We searched 8 crystals of space group P6_3/mmc for a density of 4.61 g/cm³ within 0.10 g/cm³, running r2SCAN+D3(BJ) in VASP 6.6.1 on one candidate at a time. The mean atomic mass was already known for each candidate and is listed below.

| candidate | mean atomic mass (u) |
|---|---|
| Mg2SbS2 | 46.9 |
| ZrSe2 | 83.1 |
| HBr | 40.5 |
| HfS2 | 80.9 |
| AgCl | 71.7 |
| LiC | 9.5 |
| CuSe | 71.3 |
| NbTe2 | 116.0 |

We relied on a trend seen earlier for crystals of space group P6_3/mmc, where those with a higher mean atomic mass mostly also had a higher density.

The density of LiC, the first candidate, was 1.42 g/cm³.

To bring the value up, we picked CuSe, with a higher mean atomic mass of 71.3 u, and obtained 6.07 g/cm³.

Following a straight line through the last two points to a mean atomic mass of about 51.9 u, we chose Mg2SbS2 (46.9 u). The result was 3.25 g/cm³.

The results from three runs and the search rule narrowed the mean atomic mass of the wanted crystal to between 46.9 u and 71.3 u. No untried candidate fell inside those bounds, so the search ended without a find. The closest value obtained was 3.25 g/cm³, for Mg2SbS2.